The question is at which pressure the mean nearest-neighbour distance of B2TeS2 (I4_1md) reaches 1.9888 Å, within 0.0010 Å. Calculations with PBE in VASP 6.6.1 answer it. Calculations are available only at 0, 1.5, 3 and 4.5 GPa, so the answer must be chosen from these settings.

A first calculation at 0 GPa yields 2.0077 Å. It is known that pressure usually brings the atoms closer together. The present value is too high, so the search moves to 1.5 GPa and obtains 1.9977 Å. A straight line through the last two runs reaches the target near 2.8 GPa. The nearest available setting, 3 GPa, gives 1.9888 Å. The result is within the tolerance, which ends the search after three runs.